### A target density among crystals that contain silver

Calculations with PBEsol in VASP are run on one candidate at a time to find which of 12 crystals that contain silver has a density of 5.4 g/cm³, within 0.3 g/cm³. Each candidate's mean atomic mass is known in advance:

| candidate | structure | mean atomic mass (u) |
|---|---|---|
| AgInTe2 | I-42d | 119 |
| In5AgSe8 | P-42m | 94 |
| AgRh | WC type | 105 |
| AgB2 | P6/mmm | 43 |
| AgCl | R-3m | 72 |
| CdAg | WC type | 110 |
| La2AgAuSb4 | Pccm | 134 |
| K2YAgCl6 | Fm-3m | 49 |
| Cs2AgSbCl6 | Fm-3m | 71 |
| AgCl | P6_3/mmc | 72 |
| ScAgTe2 | R-3m | 102 |
| K3Ag | Cu3Au type | 56 |

Among crystals that contain silver, a higher mean atomic mass has mostly gone with a higher density in earlier results. The choice follows this.

Starting with CdAg, the calculated density is 9.9 g/cm³.

The last result is too high, so a crystal with a lower mean atomic mass comes next: K3Ag, at 56 u. It gives 2.1 g/cm³.

The last result is too low, so a crystal with a higher mean atomic mass comes next: In5AgSe8, at 94 u. It gives 5.6 g/cm³.

The search ends with this crystal, which meets the target after three runs.